Dependence of the strain normal to the plane of MgAl3 (Cmmm) on the biaxial strain in the (001) plane

For MgAl3 (Cmmm), the biaxial strain in the (001) plane is varied until the calculated strain normal to the plane equals 1.491 % within 0.300 %. All runs use MEAM in LAMMPS. Calculations are available only at the settings -3, -1.5, +1.5 and +3 %.

A first calculation at -3 % gives a value of 3.478 %. It is established that a crystal that is stretched in a plane usually gets thinner across it. Since the value so far is too high, the search moved to +1.5 %, where the calculation gave -1.356 %. The last two results, joined by a straight line, point to about -1.2 %. Since the nearest available setting is -1.5 %, the next run is made there. It gives 1.585 %. This meets the target of 1.491 % within the tolerance, and the search concludes after three runs.